For AlB5N6 (P3m1), the biaxial strain in the (10-10) plane that gives a band gap of 3.288 eV within 0.007 eV is determined with vdW-DF-C09, using SIESTA 5.4.2. The geometries used here were obtained from an earlier relaxation with r2SCAN. Runs are possible only at the following settings: -3.6, -2.4, -1.2 and 0 %.

A value of 3.301 eV results from the initial run at -1.2 %. The value lies above the target. To establish the direction, a further run is made at 0 %, which gives 3.335 eV. The last step went the wrong way, so -3.6 %, on the other side, is run next. It gives 3.244 eV. A straight line through the last two runs reaches the target at about -1.9 %. The nearest available setting, -2.4 %, gives 3.268 eV. No setting gives a result within the tolerance. The target of 3.288 eV lies between the results for the neighbouring settings -2.4 % and -1.2 %, but neither is close enough. The closest is -1.2 %, with 3.301 eV. A straight line between the two results reaches 3.288 eV at about -1.7 %.